# Search among crystals of space group P-4m2 for a target c-axis lattice thermal conductivity at 300 K

I looked among 13 crystals of space group P-4m2 for a c-axis lattice thermal conductivity at 300 K of 90 W/(m K), within 2 W/(m K). The c-axis lattice thermal conductivity at 300 K was calculated for one candidate after another, with PET-OMAD-S in UPET 0.3.1.

The following table shows, for every candidate, the Debye temperature known from earlier calculations.

```
candidate   elastic Debye temperature (K)
In2SbP                              223.9
AlGa2InAs4                          288.9
AlBN2                              1153.9
MgZnTe2                             197.7
AlBAs2                              440.0
InAlSb2                             228.8
Cd3HgS4                             196.1
Be2TeS                              436.0
GaInAs2                             261.0
GaInN2                              456.9
Al2Ga3InN6                          588.1
CdZnS2                              275.5
In2AsP                              258.7
```

Among crystals of space group P-4m2, earlier results show that those with a higher Debye temperature mostly have a higher c-axis lattice thermal conductivity at 300 K. I used this to guide the choice.

1. A first run for Cd3HgS4 gives 2 W/(m K).
2. Since the result is too low, the next candidate has a higher Debye temperature. I chose Al2Ga3InN6 (588.1 K), which gives 36 W/(m K).
3. That is too low, so I turned next to a crystal with a higher Debye temperature: AlBN2, whose Debye temperature is 1153.9 K. It gives 89 W/(m K).

So this is the crystal that the search was meant to find, reached after three runs.